This section records a search for the biaxial strain in the (0001) plane that brings the mean nearest-neighbour distance of MgWN2 (P6_3/mmc) to 2.1158 Å, with a tolerance of 0.0020 Å. All runs use PBEsol in VASP 6.6.1. Calculations are available only at the following settings: -1, 0, +1 and +2 %.

The search begins at 0 %, which gives 2.1263 Å. Because stretching a crystal usually moves its atoms apart, a value that is too high points the search towards -1 %, where the result is 2.1165 Å. As this falls within the tolerance, the search is complete.